**Required share of P replaced by As for a target volume per atom in InP (zinc blende)**

This memo tracks a search on InP (zinc blende). The share of P replaced by As is varied until the volume per atom is 26.754 Å³ within 0.100 Å³. All runs use PBEsol in the unnamed code. We can run at 0, 25, 50, 75 and 100 % and at no other setting.

Start at 25 %. Result: 26.053 Å³. Too low, and one point cannot show the trend. Second run at 75 %: 27.495 Å³. A linear estimate puts the target near 49 %. The run at 50 %, the nearest available, gives 26.732 Å³. That meets the target of 26.754 Å³ within the tolerance. No further runs are needed.